## Tuning the lattice parameter c of SrCaSn (Pnma) by share of Sn replaced by Ge

For SrCaSn (Pnma), the aim is a lattice parameter c of 9.48 Å within 0.02 Å, reached by varying the share of Sn replaced by Ge. The runs use PBEsol in GPAW 26.7.0. Runs can be carried out at 0, 25, 50, 75 and 100 %, and at no other setting.

Starting at 50 %, the calculation returns 9.29 Å.

To learn which way to move from a value below the target, a second calculation is carried out at 100 %. It gives 9.06 Å.

By a linear estimate through the last two points, the target lies at about 9 %. The next run therefore uses 0 % and gives 9.52 Å.

The runs at 0 % and 50 % enclose the target. An intermediate setting, 25 %, gives 9.40 Å.

The search concludes without success. The target of 9.48 Å lies between the values for the adjacent settings 0 % and 25 %, and both miss it by more than the tolerance. The closer value, 9.52 Å, belongs to 0 %. A linear estimate puts the required setting at about 8 %.